Searching crystals that contain magnesium for a chosen density

We search among 12 crystals that contain magnesium for one with a density of 3.4 g/cm³ within 0.3 g/cm³, computing one candidate after the other with PET-OMat-S in UPET 0.3.1.

The mean atomic mass is known beforehand for every candidate, as the table shows.

```
candidate,structure,mean atomic mass (u)
Mg5Al,P2/m,25
MgCd2Se2S,P3m1,73
MgHg4Se5,I-4m2,122
MgHg2N2,P-3m1,91
Y3Mg4Sc,Im-3m,51
Mg3TeSe2,P3m1,60
MgCdHg2Te3S,Pmm2,119
SrMg2BiSb,P3m1,93
MgHf11Si8,P4/m,111
MgZn2Au,Heusler,88
MgCd,Fd-3m,68
Mg2CdS3,Cmc2_1,43
```

For crystals that contain magnesium, earlier results link a higher mean atomic mass mostly to a higher density. We pick candidates with this in mind.

1. MgHg2N2 comes first. Its density is 10.2 g/cm³.
2. The value lies above the target, so the next candidate has a lower mean atomic mass: Mg5Al at 25 u, giving 1.9 g/cm³.
3. A straight line through the last two results places the target at a mean atomic mass of about 37 u. Among the remaining candidates, Mg2CdS3 comes nearest, with 43 u, and gives 3.0 g/cm³.
4. Fitting a straight line to the last two results places the target at a mean atomic mass of about 50 u. Y3Mg4Sc, at 51 u, is the closest of those left, and its result is 3.2 g/cm³.

That matches the target 3.4 g/cm³ within the tolerance, and the search stops at this crystal after four runs.